This entry searches 12 crystals of two elements for a shear modulus of 26.7 GPa within 4.0 GPa, calculating one candidate at a time by PBE in VASP.

From earlier calculations, the candidates have the volumes per atom shown here.

```
candidate   structure  volume per atom (Å³)
TaW2             Fmmm                  16.7
RbF          P6_3/mmc                  28.5
TlBi2          P6/mmm                  32.7
TaNb             Cmmm                  18.2
HfS           WC type                  17.2
GaN          P6_3/mmc                  11.7
Mg7Ti           Fm-3m                  21.9
Sn3N4           Fd-3m                  13.6
Nb3Al8           C2/m                  16.2
TiW2             Fmmm                  16.2
NiIr3      Cu3Au type                  13.8
GeO2           P3_121                  14.4
```

For crystals of two elements, earlier results show that a lower shear modulus mostly comes with a larger volume per atom. This guides my choice among the candidates.

Beginning with TaW2, I get 109.8 GPa. Too high. I therefore pick RbF, whose volume per atom is larger at 28.5 Å³, and obtain 5.8 GPa. To bring the value up I take Mg7Ti, whose volume per atom of 21.9 Å³ is smaller. It yields 22.8 GPa. This is the crystal I was looking for.